At which biaxial strain in the (001) plane does HfTi3O8 (C222) have a band gap of 2.21 eV? A deviation of up to 0.01 eV is accepted. The search uses PBEsol calculations run in CP2K. Runs are possible only at the following settings: -3, -2, -1 and 0 %.

The search starts at 0 %. The result is 2.25 eV.

The first run used a setting at one end of the range. Its result was too high. Only settings on one side now remain. The next run uses −1 %. It gives 2.21 eV. This matches the target of 2.21 eV closely enough. The search ends.